This section looks for an isotopically pure lattice thermal conductivity at 300 K of 2.59 W/(m K), within 0.10 W/(m K), among 12 crystals that contain caesium. We compute the isotopically pure lattice thermal conductivity at 300 K of each candidate separately, with PBEsol in GPAW 26.7.0. Earlier calculations provide the transverse speed of sound for each candidate, as listed in the table.

| candidate | structure | transverse speed of sound (km/s) |
|---|---|---|
| Cs2PtS2 | Immm | 1.676 |
| CsYSe2 | R-3m | 2.151 |
| CsKS | P4/nmm | 1.547 |
| CsLaSe2 | R-3m | 1.925 |
| CsCaF3 | cubic perovskite | 2.642 |
| CsCdP | P4/nmm | 1.754 |
| Cs2PtCl6 | Fm-3m | 1.277 |
| CsLiTe | P4/nmm | 1.496 |
| CsLiSe | P4/nmm | 1.736 |
| CsMgF3 | cubic perovskite | 2.919 |
| Cs2NaInF6 | Fm-3m | 2.016 |
| CsScSe2 | R-3m | 2.281 |

Earlier results for crystals that contain caesium show that those with a higher transverse speed of sound mostly have a higher isotopically pure lattice thermal conductivity at 300 K. This guides the choice of candidate.

We start with CsLaSe2. The calculated isotopically pure lattice thermal conductivity at 300 K is 1.91 W/(m K).

Since the result is too low, CsScSe2 comes next. Its transverse speed of sound of 2.281 km/s is higher. The calculation gives 2.59 W/(m K).

This meets the target of 2.59 W/(m K), so the search ends here.